Using PET-OMat-S in UPET, we calculate the density of 15 crystals of space group Pm that contain platinum one at a time until we find one at 12.23 g/cm³, within 0.20 g/cm³.

To guide the choice, the table gives the mean atomic mass of every candidate, which we already have.

\begin{tabular}{lr}
\hline
candidate & mean atomic mass (u) \\
\hline
Ni2Pt6Si3Ge & 120.40 \\
TiPt7Si5Ge3 & 110.73 \\
Ta2PtWSi2Ge2 & 117.78 \\
Ni5Pt2IrSi8 & 68.78 \\
Pd2PtIrSi4 & 89.06 \\
Zr4Pd3PtSi2Ge2 & 90.06 \\
Co2PtIrSi4 & 77.19 \\
TiPdPt2Si3Ge & 87.67 \\
FeCoNiPt & 92.14 \\
Ni3PtSi3Ge & 66.01 \\
Co2NiPtGe4 & 82.77 \\
Pd2Pt6Si7Ge & 103.28 \\
CoPtSiGe & 88.68 \\
Pd2PtRuSi4 & 77.67 \\
PdPt3SiGe3 & 117.20 \\
\hline
\end{tabular}

We let earlier results guide the search. For crystals of space group Pm that contain platinum, those with a higher mean atomic mass have mostly shown a higher density.

1. The search begins with Pd2Pt6Si7Ge, with a density of 11.10 g/cm³.
2. Too low. We therefore moved to a higher mean atomic mass and took PdPt3SiGe3, with 117.20 u. It yields 11.85 g/cm³.
3. Since the value is too low, we picked Ni2Pt6Si3Ge, which has a higher mean atomic mass of 120.40 u. The result is 13.69 g/cm³.
4. That is too high, so the next candidate should have a lower mean atomic mass. We chose Ta2PtWSi2Ge2, whose mean atomic mass is 117.78 u, and it gives 12.37 g/cm³.

The result lies close enough to 12.23 g/cm³, which makes this crystal the one we wanted. The search ended after four runs.